### Share of Hg replaced by Cd needed for a chosen volume per atom in ZnHgTeSe (P3m1)

The aim here is to find the share of Hg replaced by Cd at which ZnHgTeSe (P3m1) has a volume per atom of 27.693 Å³, to within 0.007 Å³. The runs were done with Stillinger-Weber in LAMMPS. Calculations are available only at the following settings: 0, 33.3, 66.7 and 100 %.

The search begins at 33.3 %, which gives 27.741 Å³.
That is too high, and one run alone does not show which way to move, so a second run was made at 0 %. It gives 27.690 Å³.
This is within the tolerance of the target, so the search stops here after two runs.